A screen of crystals that contain calcium by formation energy

Which of 11 crystals that contain calcium has a formation energy of −3.150 eV/atom, within 0.100 eV/atom? The formation energy is calculated for one candidate at a time. The calculations use PBE in GPAW 26.7.0.

The table below shows the volume per atom for each candidate. These values come from earlier calculations.

| candidate | structure | volume per atom (Å³) |
|---|---|---|
| CaLi4CdSn2 | R-3m | 20.561 |
| CaPbO2 | P-6m2 | 16.108 |
| Ca2Cd2SbAsI2 | Fmm2 | 42.240 |
| SrCaTi2O6 | Fm-3m | 12.009 |
| CaZnF4 | I4_1/a | 13.371 |
| NaCaLaBr6 | P312 | 34.807 |
| CaMgRh4O8 | F-43m | 12.287 |
| CaFe2As2 | I4/mmm | 16.651 |
| Ca3NF3 | Pm-3m | 15.919 |
| Ca3SiO | Pm-3m | 21.105 |
| CaSiGe | R3m | 23.564 |

Earlier results for crystals that contain calcium show a trend. Those with a larger volume per atom mostly have a higher formation energy. This guides the choice.

First comes Ca2Cd2SbAsI2. Its result is −0.735 eV/atom.

The result is above the target. A crystal with a smaller volume per atom is needed. CaLi4CdSn2 has a volume per atom of 20.561 Å³, and it gives −0.390 eV/atom.

CaLi4CdSn2 shows the limits of the guide. Its result is further from the target. The volume per atom does not explain everything. The search goes on. Next, with a smaller volume per atom: SrCaTi2O6 (12.009 Å³), giving −3.087 eV/atom.

That is close enough to −3.150 eV/atom. So this crystal is the answer. It took three runs.